Sought among 13 titanium vacancies: a defect formation energy of 8.4 eV, within 0.5 eV. Candidates are calculated one at a time with SevenNet-l3i5 in SevenNet. Earlier calculations give the outward shift of the neighbours of each candidate:

| candidate | crystal structure | defect | mean outward shift of neighbours (Å) |
|---|---|---|---|
| ZrTi2N3 | I4/mmm | Ti vacancy, cell of 29 atoms | 0.124 |
| HfTi3N4 | Pm-3m | Ti vacancy, cell of 31 atoms | 0.087 |
| HfTi2N3 | P2/m | Ti vacancy (site 1 of 3), cell of 23 atoms | 0.102 |
| TiO2 | I4_1/amd | Ti vacancy, cell of 29 atoms | 0.143 |
| HfTi3O8 | Cmmm | Ti vacancy (site 2 of 2), cell of 23 atoms | 0.137 |
| Zr2Ti2CN3 | R3m | Ti vacancy (next to 6 N), cell of 31 atoms | 0.111 |
| Ti5Si3 | P6_3/mcm | Ti vacancy (15-fold site), cell of 31 atoms | 0.002 |
| Ti8C5 | R-3m | Ti vacancy (3-fold site), cell of 25 atoms | 0.092 |
| BaTiO3 | Amm2 | Ti vacancy, cell of 29 atoms | 0.233 |
| TiAlGa | I4_1md | Ti vacancy (next to 6 Al, 4 Ga and 2 Ti), cell of 23 atoms | -0.032 |
| TiAlCu | P3m1 | Ti vacancy, cell of 26 atoms | -0.017 |
| Ba3Ti2TaO9 | P4/mmm | Ti vacancy, cell of 29 atoms | 0.169 |
| TiTaSi4 | F222 | Ti vacancy, cell of 35 atoms | -0.027 |

Among titanium vacancies, those with a larger outward shift of the neighbours have mostly had a higher defect formation energy in earlier results, which guides the search.

The Ti vacancy in HfTi2N3 first. Its defect formation energy comes out as 2.8 eV. Since the target is undershot, the next candidate is the Ti vacancy in BaTiO3, whose outward shift of the neighbours is larger at 0.233 Å, and it returns 13.6 eV. Linear estimate: outward shift of the neighbours of about 0.170 Å. Closest remaining candidate the Ti vacancy in Ba3Ti2TaO9 (0.169 Å) gives 8.6 eV. This crystal is the one looked for, and the search ends here.